Target: film height of BiSbSe3 (single layer) equal to 6.863 Å (tolerance 0.020 Å). Varied: biaxial strain in its plane. Method: PBEsol, VASP. The data set contains runs at 0, +1.2, +2.4 and +4.8 % and at no other settings.

Run 1: 0 %, result 6.947 Å. +1.2 % is run second. The first run used an extreme setting and gave too high a value, which leaves only settings on one side. The value for +1.2 % is 6.857 Å. This is within the tolerance, and the search ends. Interpolation between runs places exactly 6.863 Å at about +1.12 %.